This section describes how I searched 16 crystals of space group Imm2 for a net spin moment per atom outside the frozen 4f shells of 1.50 μB (within 0.07 μB), computing the net spin moment per atom outside the frozen 4f shells for each candidate in turn with PBE in VASP. The table below gives the volume per atom of every candidate, taken from earlier calculations.

```
candidate,volume per atom (Å³)
DyTiFe11,12.97
DyTiFe11C,12.45
TbFe11W,12.98
DyTm5Mn6Si6,17.75
TmMn5Ga7,14.89
SmNi9W3,13.31
NdGa7Fe5,14.92
TbTiFe11,13.01
DyTiFe5Co6,12.69
PrNbNi11,12.77
SmTiVFe10,13.25
HoNi9Mo3,13.04
Tb3Al3CoPd2,19.77
HoTiFe8Co3,12.80
SmV2Fe5Co5,12.73
NdFe9Mo3,13.74
```

To choose among the candidates, I relied on earlier results for crystals of space group Imm2: in these, the net spin moment per atom outside the frozen 4f shells is mostly smaller where the volume per atom is larger. The first candidate is TmMn5Ga7, whose net spin moment per atom outside the frozen 4f shells comes out as 0.69 μB. Because this is too low, I picked DyTiFe11C next, with a smaller volume per atom (12.45 Å³). The calculation yields 1.53 μB. That is within the tolerance of the target, and I stopped the search at this crystal.